# Picking a crystal by its electron affinity from films that contain sulfur

In this exercise I search 14 films that contain sulfur for an electron affinity of 4.199 eV, within 0.100 eV, calculating one candidate at a time with PBEsol in VASP.

From earlier calculations I already know the band gap of every candidate:

```
candidate          crystal structure                    film  band gap (eV)
CdHgS2(100)                   Pmn2_1                   8.3 Å            1.4
Ge4SnTe4S(11-20)                 R3m                   6.3 Å            0.4
CdPbSeS(11-20)                   R3m                   8.0 Å            1.5
Mg3Te2S(11-20)                 P-3m1                   4.0 Å            1.7
Ge2SeS(010)                       Cm                   9.6 Å            0.5
Hf3Sn3Te2S10(110)                  –  8 Å, Te at the surface            0.3
Sn2SeS3(110)                    Imm2                  15.7 Å            0.5
Zn3HgS4(010)                      Cm                   5.8 Å            2.1
ZnGaPS(11-20)                    R3m                   3.8 Å            2.5
SrS(110)                           –  8 Å, Sr at the surface            2.3
RbSO2F(001)                   P2_1/m                  13.6 Å            4.0
Zn3BeSeS3(11-20)                 R3m                   7.5 Å            2.6
Sn2SeS(11-20)                   R-3m                   8.3 Å            0.7
Mg2SeS(100)                     Pmmn                   9.4 Å            1.1
```

Among films that contain sulfur, earlier results show that a larger band gap mostly comes with a smaller electron affinity. So I use the band gap to decide which candidate to try.

My first calculation is for Zn3HgS4(010), which gives 3.918 eV. Since the value is too low, I move to Mg3Te2S(11-20), whose band gap is smaller at 1.7 eV. The result is 3.423 eV. The rule of thumb fails for Mg3Te2S(11-20), whose result moved away from the target. Clearly band gap does not decide everything. I continue. Since the value is too low, I move to Sn2SeS(11-20), whose band gap is smaller at 0.7 eV. The result is 3.823 eV. Too low. The next candidate should have a smaller band gap, so I pick Hf3Sn3Te2S10(110) (0.3 eV), which gives 5.301 eV. Since the value is too high, I move to Ge2SeS(010), whose band gap is larger at 0.5 eV. The result is 4.149 eV. That fits 4.199 eV within the tolerance, and the search ends after five runs.